The question in this part is which of 10 crystals that contain cadmium has a formation energy of −1.18 eV/atom, within 0.07 eV/atom, where the formation energy is calculated for one candidate at a time with PBE in VASP 6.6.1.

The table below lists the known mean atomic mass of all the candidates.

```json
[
  {"candidate": "BaSr2CdFe2O6", "structure": "Cm", "mean atomic mass (u)": 52.7},
  {"candidate": "Cd3BiO8", "structure": "R-3m", "mean atomic mass (u)": 56.2},
  {"candidate": "MgZn2CdTe4", "structure": "P3m1", "mean atomic mass (u)": 97.2},
  {"candidate": "CdPb4Se5", "structure": "I-4m2", "mean atomic mass (u)": 133.6},
  {"candidate": "HfCd2SnO6", "structure": "P4/mmm", "mean atomic mass (u)": 61.8},
  {"candidate": "ScAl2InCd2O8", "structure": "Pm", "mean atomic mass (u)": 40.5},
  {"candidate": "BaCd3O4", "structure": "Pm-3m", "mean atomic mass (u)": 67.3},
  {"candidate": "BaCd2TeC", "structure": "P3m1", "mean atomic mass (u)": 100.4},
  {"candidate": "MgCd2Se2S", "structure": "P-3m1", "mean atomic mass (u)": 73.2},
  {"candidate": "Cd2HgTe3", "structure": "C222_1", "mean atomic mass (u)": 134.7}
]
```

The choice of candidates was guided by earlier results for crystals that contain cadmium, which show that those with a higher mean atomic mass mostly have a higher formation energy as well. The first candidate is BaSr2CdFe2O6, whose formation energy comes out as −1.86 eV/atom. As this is too low, a crystal with a higher mean atomic mass was needed, so MgCd2Se2S (mean atomic mass of 73.2 u) came next and gave −0.72 eV/atom. The last two results give a straight line that reaches the target at a mean atomic mass of roughly 64.9 u, and BaCd3O4, whose mean atomic mass of 67.3 u is nearest among those left, gives −1.21 eV/atom. As this falls within the allowed deviation from −1.18 eV/atom, this crystal is the one that was sought, and the search stopped here.